# Picking one of the crystals that contain germanium by its effective hole mass

Which of these 12 crystals that contain germanium has an effective hole mass of 0.53 mₑ, within 0.06 mₑ? To find out, I calculate the effective hole mass for one candidate at a time with LDA in GPAW 26.7.0. The crystal structures were relaxed beforehand with a different method, rev-vdW-DF2.

For reference, these are the band gaps of the candidates, known from earlier calculations:

```
candidate	band gap (eV)
GeBiSbTe4 (P2_1/m)	0.4
GeSnPCl (Pmn2_1)	0.9
Zn2Ge3Sn3O8 (P4mm)	0.8
Ge4TeSe3 (Pm)	0.4
GePbO2 (P4mm)	1.0
YGeSb3Te7 (P3m1)	0.4
MgTi2GeO6 (R3)	1.6
Ge3Cl8 (P2_1/c)	1.4
GeSnO2 (Pmc2_1)	0.7
Ge2SeS (Amm2)	0.4
Ge2IN (Pmn2_1)	0.7
GeSnPb2S4 (Pm)	0.7
```

The choice was guided by earlier results for crystals that contain germanium, where those with a larger band gap mostly had a larger effective hole mass.

The first candidate was YGeSb3Te7, with an effective hole mass of 0.16 mₑ. Since the result is below the target, I moved to a larger band gap and took GeSnO2 (0.7 eV), which gave 0.55 mₑ. That matches the target of 0.53 mₑ within the tolerance, so this is the crystal I was looking for. It took two runs to find it.